# Finding a target density of states near the Fermi level among crystals of space group P4/mmm

The question is which of 9 crystals of space group P4/mmm comes within 0.010 states/eV per atom of a density of states near the Fermi level of 0.236 states/eV per atom. Calculations with LDA in GPAW with local orbitals check one candidate at a time. The crystal structures come from an earlier relaxation with r2SCAN.

The following list shows the mean atomic mass, known for all candidates.

```
candidate,mean atomic mass (u)
ZnCuH2,33
LiZnH2,19
ZrTiCN,41
ZrHfCo4Si4,62
Hg2TeS,140
Ga2TeS,75
Al2TeS,53
ZnAuH2,66
ZnAgH2,44
```

Earlier results on crystals of space group P4/mmm guide the selection. Where the mean atomic mass is higher, the density of states near the Fermi level is mostly higher as well. The first candidate is LiZnH2, with a density of states near the Fermi level of 0.156 states/eV per atom. That is too low, so the next candidate has a higher mean atomic mass: ZrTiCN, at 41 u. It gives 0.335 states/eV per atom. The linear estimate from the last two results is a mean atomic mass of about 29 u. The nearest remaining candidate is ZnCuH2, at 33 u, which gives 0.230 states/eV per atom. This is the crystal sought. The search takes three runs in all.